The goal was to find, among 8 crystals of space group P3m1 that contain selenium, a crystal with a minimum direct gap of 0.599 eV, give or take 0.060 eV. Candidates were calculated one by one with r2SCAN in VASP. Before these calculations, the crystal structures had been relaxed with PBE. Before the search, the mean atomic mass was on hand for all candidates:

| candidate | mean atomic mass (u) |
|---|---|
| Zn6SeS5 | 52.63 |
| MgCd5Se3S3 | 76.62 |
| SnPb2SeS2 | 112.70 |
| Cd4Te2SeS | 101.98 |
| Cd2SeS | 83.96 |
| MgZn3Se4 | 67.04 |
| MgCdSe2 | 73.66 |
| ZnCd5SeS5 | 72.23 |

Earlier results for crystals of space group P3m1 that contain selenium showed that those with a higher mean atomic mass mostly had a smaller minimum direct gap, and this guided the choice. SnPb2SeS2 was calculated first. Its minimum direct gap came to 0.361 eV. The result fell short, so a crystal with a lower mean atomic mass came next. Cd4Te2SeS, at 101.98 u, gave 0.472 eV. According to a linear estimate, the target corresponded to a mean atomic mass of about 89.71 u. The best match left was Cd2SeS, at 83.96 u, giving 1.051 eV. The search ended without a match. Judging by the results so far and the rule that had guided the search, the crystal we wanted should have had a mean atomic mass between 83.96 u and 101.98 u, yet none of the untried candidates fell in that range. The closest result, after three runs, was that of Cd4Te2SeS, at 0.472 eV.